This search covers 10 crystals of three elements. The aim is a band gap of 3.236 eV, within 0.100 eV, calculated with WC in GPAW, one crystal after another. Before these calculations, another method, PBEsol, relaxes the crystal structures. We already have the mean atomic mass of each candidate, listed here:

```
candidate         structure  mean atomic mass (u)
Cd2AsCl                P3m1                    84
GaIn2Sb3               Imm2                   111
HfSi3O8                C2/m                    33
CdSnSe2                R-3m                    97
K3ZnH5               I4/mcm                    21
GaPO4                   I-4                    27
FePd2Pt             Heusler                   116
Ag5PS4               Cmc2_1                    70
SrCrO3     cubic perovskite                    38
GeSn5N8                  Pm                    56
```

For crystals of three elements, earlier results link a higher mean atomic mass to a smaller band gap in most cases. That guides which candidate comes next.

First candidate: GeSn5N8. Its band gap comes out at 0.243 eV. Below target, so a lower mean atomic mass is next: K3ZnH5 (21 u) gives 3.573 eV. The linear estimate from the last two results points to a mean atomic mass near 25 u. The closest remaining candidate is GaPO4, at 27 u. Result: 4.920 eV. GaPO4 breaks the expected trend and moves the value away from the target. We note that the mean atomic mass is not everything and continue. Since the value is too high, we try SrCrO3, which has a higher mean atomic mass (38 u). Result: 0.000 eV. From the last two results, a straight line places the target at a mean atomic mass of about 31 u. HfSi3O8, with 33 u, lies closest and yields 3.224 eV. The result meets the target of 3.236 eV, so this crystal is the answer.